# Mn3Ga2Co3N2 (Pmmm): setting the volume per atom by changing the biaxial strain in the (100) plane

For Mn3Ga2Co3N2 (Pmmm), the biaxial strain in the (100) plane is changed until the volume per atom is 10.34 Å³, within 0.02 Å³. All runs are done with PET-OMat-S in UPET. Only the values -3, -2, -1 and 0 % can be sampled in the calculations.

The search begins at −1 %, which gives 10.48 Å³. The value so far is too high. We know that stretching a crystal usually gives it more volume. The next run therefore used −3 %. It gave 10.21 Å³. A straight line through the last two runs reaches the target at about −2.0 %. The nearest available setting is −2 %, which gives 10.34 Å³. This meets the target of 10.34 Å³ within the tolerance. The search ends.